The question is which strain along [100] under uniaxial stress brings the uniaxial stress of Ba2HfGeO6 (P4/mmm) to -5.96 GPa, within 0.50 GPa. Calculations with PBEsol in VASP answer it. The available settings are limited to -2, -1, +1 and +2 %.

First run, at +2 %: 4.96 GPa. The last result was too high. Given that more stretching needs more tensile stress, +1 % is chosen next. It yields 2.60 GPa. From a straight line through the two latest results, the target is expected near -2.6 %. At -2 %, the nearest setting available, the result is -5.99 GPa. This is within tolerance. The search ends.